# Data for crystals of four elements: locating a given band gap

This section records a search among 12 crystals of four elements for one with a band gap of 4.81 eV, with a tolerance of 0.20 eV. Candidates are calculated one after another with r2SCAN using VASP. The geometries were taken from an earlier relaxation with PBE. Known values of mean atomic mass for the candidates are as follows.

```
candidate            mean atomic mass (u)
Sr2NbGaO6 (Fm-3m)                      43
Cs2KInF6 (Fm-3m)                       53
Li2AlGaO4 (C2/m)                       22
Y4MgZnSe8 (F-43m)                      77
GaInBSb3 (Cm)                          93
Al3Ga3As4P2 (Cm)                       54
Ba3Ti2SnO9 (P4/mmm)                    51
LaYCdO4 (I4mm)                         58
GaIn4SbAs4 (I4mm)                      95
ZnCdPt2F12 (P-1)                       50
LuYTi2O6 (P4/mmm)                      46
KYHf2O6 (Fm-3m)                        58
```

For crystals of four elements, previous results indicate that the mean atomic mass and the band gap tend to move in opposite directions, a higher mean atomic mass mostly accompanying a smaller band gap. The next candidate is chosen with this in mind. Beginning with KYHf2O6, the result is 3.07 eV. Since the result falls short of the target, Sr2NbGaO6 is chosen next for its lower mean atomic mass of 43 u. Its value is 3.72 eV. The result is below the target, which points to a crystal with a lower mean atomic mass. Li2AlGaO4, whose mean atomic mass is 22 u, gives 5.26 eV. The search was closed after three runs without a match. On the results so far and the rule guiding the search, the crystal sought should have a mean atomic mass between 22 u and 43 u, yet none of the untried candidates falls within that interval. The closest value found was that of Li2AlGaO4, at 5.26 eV.